At which biaxial strain in the (001) plane does NiPdGe (P4/nmm) have a density of 9.274 g/cm³? A deviation of up to 0.020 g/cm³ is accepted. The search uses MACE-MPA-0 calculations run in MACE 0.3.16. No runs can be made at settings other than -1.5, 0, +1.5 and +3 %.

The first run is made at 0 %. It gives 9.421 g/cm³. Status: the value is too high. Known relation: stretching a crystal usually lowers its density. Next setting: +3 %. Result: 9.127 g/cm³. A linear estimate from the last two runs gives about +1.5 %. The closest setting available is +1.5 %. The run there gives 9.270 g/cm³. The target of 9.274 g/cm³ is met within the tolerance. The search stops here.